Goal: find the pressure at which the lattice parameter c of TiCo6SiGe5 (P6mm) reaches 7.409 Å, within 0.006 Å. We run LDA calculations in CP2K. The setup allows runs at 0, 5, 10 and 15 GPa and at no other settings.

We start at 10 GPa and get 7.447 Å.

We know that pressure usually shortens the lattice parameters. With the value too high, the next setting is 15 GPa, and it returns 7.412 Å.

That lies close enough to 7.409 Å, and the search ends after two runs.